Searching crystals of space group Fmmm for a wanted maximum zone-centre phonon frequency without LO shift

Among 9 crystals of space group Fmmm, which one reaches a maximum zone-centre phonon frequency without LO shift of 401.69 cm⁻¹, within 10.00 cm⁻¹? We calculate the maximum zone-centre phonon frequency without LO shift with PET-MAD-S 1.6 in UPET 0.3.1, candidate by candidate.

Each candidate's mean atomic mass is known in advance, as follows:

```
candidate    mean atomic mass (u)
Nb2F                         68.3
V2F                          40.3
TaW2                        182.9
CaSbI                        96.2
Ta2F                        127.0
ZrTi2Zn2Sn2                  79.3
Ti3W4                       125.6
ZrTi2Cd2Sn2                  92.7
VW2Si4Ge2                    75.1
```

Earlier results on crystals of space group Fmmm help here. Where the mean atomic mass is higher, the maximum zone-centre phonon frequency without LO shift is mostly lower. The next candidate is chosen on this basis.

We calculate ZrTi2Zn2Sn2 first. Its maximum zone-centre phonon frequency without LO shift is 297.26 cm⁻¹.

The result is too low. V2F has a lower mean atomic mass, namely 40.3 u. It comes out at 544.74 cm⁻¹.

Linear estimate from the last two results: mean atomic mass about 62.8 u. Closest remaining candidate Nb2F (68.3 u) gives 494.07 cm⁻¹.

Too high. The next choice is VW2Si4Ge2, whose mean atomic mass is higher, at 75.1 u. Its result is 416.34 cm⁻¹.

The search ends here without a match. From the results so far and the rule that guided the search, the wanted crystal should have a mean atomic mass between 75.1 u and 79.3 u. None of the untried candidates has a mean atomic mass in that range. The closest result was that of VW2Si4Ge2, at 416.34 cm⁻¹.